## The biaxial strain in the (0001) plane at which W2MoN3 (R3) reaches the wanted strain normal to the plane

For W2MoN3 (R3), we want a strain normal to the plane of 0.621 % (within 0.100 %) and ask which biaxial strain in the (0001) plane gives it. Calculations with PBEsol in Quantum ESPRESSO were used to find out. Our choice was restricted to the settings we could actually run, which were -1.6, -0.8, +0.8 and +1.6 %.

The run at -1.6 % comes out at 1.195 %. So far the value is too high. We know that a crystal that is stretched in a plane usually gets thinner across it, so the next step was +0.8 %, which gave -0.620 %. Drawing a straight line through the last two results puts the target near -0.84 %, so we ran the closest available setting, -0.8 %, and got 0.615 %. That is within the tolerance, so the search stops here.

The table below lists all the runs described above, in the order in which they were made.

```
strain (%)	normal strain (%)
-1.6	1.195
0.8	-0.620
-0.8	0.615
```